For SnS2 (R-3m), the share of S replaced by Se is sought at which the lattice parameter a equals 6.6270 Å, with a tolerance of 0.0100 Å. The values are obtained from calculations with r2SCAN+D3(BJ) in VASP. For this purpose, computations are limited to the values 0, 33.3, 66.7, 91.7 and 100 %.

The starting point is 0 %, which gives 6.3356 Å. Because the initial run employed an extreme setting and its result fell short of the target, the search can continue in one direction only. The setting 33.3 % is taken next and yields 6.4257 Å. Since the previous change was in the right direction but too small, the setting is advanced to 66.7 %, where the result is 6.5229 Å. Although the previous step moved toward the target, it fell short. The search continues further at 91.7 %, which yields 6.5998 Å. The direction of the last step was correct, but its size was insufficient, so a run at 100 %, beyond the previous setting, follows. It gives 6.6250 Å. The result is therefore close enough to the target of 6.6270 Å, and the search ends after five runs.